The runs below search for the pressure that gives C (P6_3/mmc) a lattice parameter c of 4.131 Å, allowing 0.001 Å either way. They were done with PBEsol+D3 in GPAW 26.7.0. The settings covered by the runs are 0, 2, 4, 6 and 8 GPa. No other settings can be checked with this data.

Starting at 4 GPa, the calculation gives 4.142 Å. The value so far is too high. Since pressure usually shortens the lattice parameters, the next run uses 8 GPa, which gives 4.131 Å. That lies close enough to the target of 4.131 Å, so no further runs are needed.